Among 13 crystals that contain strontium, which one reaches a bulk modulus of 28.66 GPa, within 4.00 GPa? We calculate the bulk modulus with MACE-MPA-0 in MACE, candidate by candidate.

Previous calculations already give one property for each candidate. That property is the volume per atom. The table shows it.

| candidate | structure | volume per atom (Å³) |
|---|---|---|
| SrGa2Pd2 | I4/mmm | 20.86 |
| BaSrCd2As4O14 | P1 | 14.99 |
| SrSi2 | I4_1/amd | 22.69 |
| Sr2MgReO6 | Fm-3m | 12.77 |
| Sr2HfTiO6 | P4mm | 13.38 |
| SrInGe | Pnma | 27.82 |
| Sr4BiSb | Cmcm | 38.68 |
| SrCaO2 | R-3m | 15.81 |
| BaSrSb2O6 | Cm | 15.42 |
| Sr3GeTe | P3m1 | 37.36 |
| SrC2 | I4/mmm | 18.92 |
| SrMn2O4 | Fddd | 13.40 |
| Sr3Ta2NbO9 | P-3m1 | 13.47 |

The trend holds within crystals that contain strontium. Earlier results link a larger volume per atom to a lower bulk modulus in most cases. So the volume per atom guides the choice.

1. We start with Sr3Ta2NbO9. The result is 176.90 GPa.
2. The last result is too high. So the next candidate has a larger volume per atom: Sr4BiSb, at 38.68 Å³. It gives 27.10 GPa.

This is the crystal we were looking for. Its result matches the target, 28.66 GPa.